Picking out a crystal with the right elastic constant C13 from crystals that contain tantalum

The task is to pick, from 15 crystals that contain tantalum, a crystal whose elastic constant C13 is 160 GPa, give or take 6 GPa. Each candidate is calculated in turn with PET-OMAD-S, using UPET.

Before we begin, it helps to look at the volume per atom of each candidate. The values come from earlier calculations and are shown below.

```
candidate    structure  volume per atom (Å³)
Ta3NbC4         P4/mmm                10.963
TaMo3N4          P-3m1                10.001
Ta5P6         P6_3/mcm                16.146
TaCo2Ru         P4/mmm                12.526
Ta2Nb3As5         R-3m                17.927
TaCu2Ir         P4/mmm                13.695
TaMo4CN4         P-6m2                10.094
TaWMoN3           P3m1                10.220
TaAgAs2           R-3m                17.952
TaNbRu6         P4/mmm                14.276
Zr3Ta2Nb2N7        R3m                11.012
Ta3Al5          P4/mmm                16.016
TaNbRu2         P4/mmm                15.557
Hf4Ta5MoSi6         P3                16.419
TaSi5C6             R3                10.995
```

When we choose among the candidates, a pattern from earlier results helps. In crystals that contain tantalum, those with a larger volume per atom mostly have a lower elastic constant C13.

Our first choice is TaMo3N4, and the calculation gives 214 GPa. To bring the value down, a crystal with a larger volume per atom is needed. TaCo2Ru, with a volume per atom of 12.526 Å³, gives 173 GPa. If we draw a straight line through the last two results, it reaches the target at a volume per atom of roughly 13.327 Å³. The closest remaining candidate is TaCu2Ir (13.695 Å³), which gives 160 GPa. This matches the target of 160 GPa, so this crystal is the one we were looking for. The search took three runs.